# Locating a desired density among crystals of space group I-42m that contain sulfur

I searched 14 crystals of space group I-42m that contain sulfur for a density of 5.0 g/cm³ within 0.1 g/cm³. The density of each candidate was computed individually with PET-OMat-S in UPET.

The search draws on the known mean atomic mass of each candidate, given in this table.

```
candidate,mean atomic mass (u)
Al4SiSN2,25
ZnAu2SnS4,88
Cu2HgSnS4,72
Mg2AlCuS4,33
AlCd2AgS4,61
Zn4TeSe2S,72
AlAuHg2S4,94
Na2FeSnS4,44
AlAgHg2S4,83
SrLi2SnS4,44
GaAgHg2S4,88
ZrZnCu2S4,51
LiGa2CuS4,42
HfSn3S8,66
```

The choice was guided by earlier results for crystals of space group I-42m that contain sulfur, in which a higher mean atomic mass mostly came with a higher density.

I began with ZnAu2SnS4, which gave 6.3 g/cm³. As the result was above the target, the next candidate needed a lower mean atomic mass. HfSn3S8, with 66 u, gave 4.9 g/cm³. Its value matches the target of 5.0 g/cm³ within the tolerance, so this is the crystal I was looking for.